At which biaxial strain in the (0001) plane does Si9Ge2C (P3m1) reach a volume per atom of 18.63 Å³, within 0.04 Å³? We answer this with PBEsol calculations in VASP. Only the settings -0.8, 0, +0.8 and +1.6 % are available for runs.

At +1.6 %, the first result is 19.39 Å³. So far the result is too high. Given that stretching a crystal usually gives it more volume, 0 % is the natural next step, and it gives 18.89 Å³.

Next, a linear estimate: about −0.83 %. The nearest available setting is −0.8 %, and it gives 18.64 Å³. This lies within the tolerance of the target, so the search ends after three runs.